# Crystals of space group P3m1 screened for a target minimum direct gap

Calculations with LDA (SIESTA 5.4.2) were run on one candidate after the other to find which of 13 crystals of space group P3m1 has a minimum direct gap of 1.109 eV, with a tolerance of 0.040 eV. All crystal structures were relaxed beforehand with r2SCAN.

The table that follows gives the mean atomic mass of each candidate, known in advance.

| candidate | mean atomic mass (u) |
|---|---|
| Ga5In3N8 | 50.32 |
| Al2GaAs3 | 58.08 |
| GeC | 42.32 |
| ScAlInN3 | 38.13 |
| Al5In3As8 | 67.42 |
| Al5In3N8 | 36.96 |
| AlGaSbAs | 73.35 |
| MgZn2O3 | 33.84 |
| Al5In3P8 | 45.45 |
| Si7Ge9 | 53.14 |
| Al5In3Sb8 | 90.84 |
| YSc3In4N8 | 49.69 |
| Zn2HgS3 | 71.25 |

For crystals of space group P3m1, earlier results indicate that the minimum direct gap is mostly smaller where the mean atomic mass is higher. This relation was used to choose candidates. Calculation starts with Al5In3Sb8, which gives 0.349 eV. Since the value is below the target, the next choice is AlGaSbAs, whose mean atomic mass is lower at 73.35 u. The result is 0.259 eV. With AlGaSbAs, the result departs from the target instead of approaching it, so the mean atomic mass cannot be the only factor. Since the value is below the target, the next choice is Si7Ge9, whose mean atomic mass is lower at 53.14 u. The result is 0.406 eV. Since the value falls short, a candidate with a lower mean atomic mass comes next. That is ScAlInN3 (38.13 u), which gives 1.126 eV. Because this result lies within the tolerance, this crystal is the one sought, identified after four runs.